## Screening of crystals of space group P3 for a target formation energy

It is to be found which of 13 crystals of space group P3 reaches a formation energy of −0.5454 eV/atom to within 0.0700 eV/atom. For this, PBEsol calculations in CP2K are run on one candidate at a time.

Values of mean nearest-neighbour distance from earlier calculations are given below for each candidate.

| candidate | mean nearest-neighbour distance (Å) |
|---|---|
| Ta2VN3 | 2.02 |
| TiSi3O8 | 1.64 |
| SrAlGaGe2O8 | 1.82 |
| Si2SbAs3O14 | 1.75 |
| Ta2NbN3 | 2.08 |
| Cr3Ag2TeSeS5 | 2.36 |
| Si2Sb3AsO14 | 1.80 |
| Si3GeO8 | 1.63 |
| Cr3Ag2TeSe4S2 | 2.42 |
| Ta2MoN3 | 2.05 |
| Ta2RuN3 | 2.05 |
| Si3SnO8 | 1.65 |
| Ta2WN3 | 2.05 |

For crystals of space group P3, it is known from earlier results that a larger mean nearest-neighbour distance mostly goes with a higher formation energy. Candidates are chosen with this in mind.

A first calculation was made for Ta2VN3, giving −1.4108 eV/atom. The value is too low. The search moves to a larger mean nearest-neighbour distance. For Cr3Ag2TeSeS5, with 2.36 Å, the result is −0.5174 eV/atom. A value of −0.5174 eV/atom, obtained for Cr3Ag2TeSeS5, meets the target of −0.5454 eV/atom, so no further candidates were calculated after two runs.